## Searching crystals that contain titanium for a target effective hole mass

This search looks for an effective hole mass of 1.378 mₑ, within 0.080 mₑ, among 12 crystals that contain titanium. Each candidate is calculated in turn with PBEsol in VASP 6.6.1. The table gives the band gap of the candidates, taken from earlier calculations.

| candidate | structure | band gap (eV) |
|---|---|---|
| TiO2 | I4_1/amd | 2.06 |
| La2TiO5 | Pnma | 3.39 |
| HfTi3O8 | P2/m | 1.98 |
| TiSi3O8 | P-43m | 2.72 |
| BaTi3Pb2O9 | Cmmm | 1.63 |
| Zr2HfTiO8 | Immm | 2.55 |
| TiZnN2 | P3m1 | 1.02 |
| Ti2CdSnO6 | R3 | 1.39 |
| LaTiNO2 | Pmma | 0.72 |
| TiZnCu2Se2S2 | Fmm2 | 0.37 |
| NaTi2BiO6 | R3 | 2.66 |
| Ba3Hf2TiO9 | P-3m1 | 2.59 |

Earlier results for crystals that contain titanium show that a larger band gap mostly goes with a larger effective hole mass. This trend guides the choice of candidates.

The search begins with TiZnCu2Se2S2. Its effective hole mass is 0.803 mₑ. The value lies below the target, so we move to a larger band gap. TiZnN2 has 1.02 eV and gives 0.404 mₑ. Contrary to the trend, TiZnN2 takes us further from the target. This shows that the band gap does not decide everything. We continue. Since the value is below the target, we try TiO2, with a larger band gap of 2.06 eV. This gives 1.401 mₑ. The search is complete after three runs, as this crystal meets the target within the tolerance.